### A target formation energy among crystals that contain ruthenium

We look for a formation energy of −0.301 eV/atom, to within 0.050 eV/atom, among 10 crystals that contain ruthenium, calculating the candidates one by one with PBEsol in GPAW 26.7.0. The table below gives the mean nearest-neighbour distance for each candidate, as obtained in earlier calculations.

\begin{tabular}{lrr}
\hline
candidate & structure & mean nearest-neighbour distance (Å) \\
\hline
Co2RhRu & P3m1 & 2.48 \\
NbIr2RuO8 & Cmmm & 1.96 \\
Al4Ru3 & Cm & 2.51 \\
Al2Ru & antifluorite & 2.52 \\
CoPtRuSi6 & I4mm & 2.37 \\
Ni2RuSi6 & I4/mmm & 2.35 \\
Ni2RuPb & Heusler & 2.63 \\
ScRuP & P-62m & 2.51 \\
PdRu5SiGe2 & Amm2 & 2.41 \\
Ni3RuSiGe3 & Pm & 2.34 \\
\hline
\end{tabular}

Previous results for crystals that contain ruthenium point to a simple trend, in which those with a larger mean nearest-neighbour distance mostly also have a higher formation energy. The choice of candidates follows this trend.

The first candidate is Al4Ru3, and its formation energy comes out as −0.393 eV/atom. Since this falls short, the next candidate should have a larger mean nearest-neighbour distance. We take Al2Ru, with 2.52 Å, and get −0.280 eV/atom. This crystal meets the target of −0.301 eV/atom within the tolerance, which ends the search after two runs.